For CdPbTe2 (C2/m), the volume per atom depends on biaxial strain in the (001) plane. The aim is a value of 31.74 Å³, within 0.03 Å³. The calculations are done with PBE in VASP 6.6.1. The settings at which a calculation may be performed are restricted to -1.5, -1, -0.5 and 0 %.

The search begins at 0 %. There the value is 31.93 Å³. So far the result was too high. It is known that stretching a crystal usually gives it more volume. That pointed to -0.5 % as the next setting. The run gave 31.75 Å³. This is within the tolerance. The search ends here.